At which pressure does the lattice parameter b of Ge2Se6C (C222) come to 11.998 Å, within 0.010 Å? This is determined by calculations with r2SCAN+D3(BJ)-ATM in the unnamed plane-wave code. Only 0, 1.5, 3 and 4.5 GPa are available as settings for the runs.

Starting at 0 GPa, the result is 12.090 Å.
The result so far is too high, and pressure usually shortens the lattice parameters. On that basis the search continues with 3 GPa, which returns 11.908 Å.
Fitting a straight line to the last two results puts the target near 1.5 GPa. A run at 1.5 GPa, the nearest available setting, yields 11.991 Å.
The search ends here, since the result is close enough to the target. Total: three runs.